I search for the biaxial strain in the (001) plane at which the density of VCoSi (Amm2) comes to 6.8 g/cm³, accepting a deviation of 0.1 g/cm³. Each run is a PET-MAD-S 1.6 calculation in UPET. For the calculations, I am limited to -1.5, 0, +1.5 and +3 %.

My first calculation is at 0 %, and the result is 6.6 g/cm³.

So far the value is too low. From physics, stretching a crystal usually lowers its density. I therefore continue with -1.5 %, and the result is 6.8 g/cm³.

With this I have met the target of 6.8 g/cm³ after two runs.